The question here is at which strain along [0001] under uniaxial stress the volume per atom of GeSn2C (P3m1) reaches 22.694 Å³, within 0.010 Å³. We answer it with PET-OMat-S calculations in UPET. The calculations are restricted to the following settings: -1, 0, +1 and +2 %.

We begin at 0 %, which yields 22.784 Å³. Because stretching a crystal usually gives it more volume, a result that is too high tells us which side of the range to try next. We therefore choose -1 % and obtain 22.694 Å³. This is within the tolerance of the target, so the search ends here.